The aim is to find the pressure at which the effective hole mass of Mg2SiO4 (Pnma) comes to 2.15 mₑ, within 0.01 mₑ, using r2SCAN calculations in VASP 6.6.1. The accessible settings are limited to 0, 2.5, 5 and 7.5 GPa, and no intermediate values can be run.

The search starts at 2.5 GPa, which gives 2.11 mₑ. The result lies below the target, but one run cannot tell which way to move. At 0 GPa, the second run gives 2.14 mₑ. That result lies within the tolerance, so the search stops here after two runs.